This search concerns Si5GeN8 (Pm). We want its mean nearest-neighbour distance to come to 1.7433 Å, within 0.0020 Å, by choosing the biaxial strain in the (001) plane. Each setting is calculated with r2SCAN in VASP 6.6.1. The calculations can be done only at -3, -1.5, 0, +1.5 and +3 %.

The first setting tried is 0 %. It yields 1.7364 Å.

So far the result is too low. Since stretching a crystal usually moves its atoms apart, we move to +1.5 %. The result is 1.7425 Å. This value is close enough to the target. No further runs are needed.